Target band gap within a set of crystals that contain aluminium

Among 8 crystals that contain aluminium, one is sought whose band gap equals 1.88 eV to within 0.02 eV. Calculations with r2SCAN+D4 in the unnamed code are made for a single candidate at a time.

Earlier calculations give the following values of volume per atom for the candidates.

```json
[
  {"candidate": "Al2Ga3As4P (R3m)", "volume per atom (Å³)": 22.1},
  {"candidate": "AlCuS2 (P6_3/mmc)", "volume per atom (Å³)": 18.3},
  {"candidate": "AlB3N4 (Imm2)", "volume per atom (Å³)": 9.9},
  {"candidate": "AlIn3BiAs3 (Amm2)", "volume per atom (Å³)": 29.0},
  {"candidate": "AlIn3Se4 (P1)", "volume per atom (Å³)": 27.0},
  {"candidate": "InAlN2 (P-4m2)", "volume per atom (Å³)": 12.7},
  {"candidate": "AlSe (Pnnm)", "volume per atom (Å³)": 26.2},
  {"candidate": "Al4GaAsP4 (R3m)", "volume per atom (Å³)": 20.7}
]
```

Among crystals that contain aluminium, a larger volume per atom has mostly gone with a smaller band gap in earlier results. This trend is used to choose which candidate to try.

A first calculation, for AlIn3Se4, returns 1.61 eV.

The value falls short of the target, so the next candidate should have a smaller volume per atom. AlSe, at 26.2 Å³, gives 1.89 eV.

That matches the target of 1.88 eV to within tolerance, so this crystal is the one sought, found after two runs.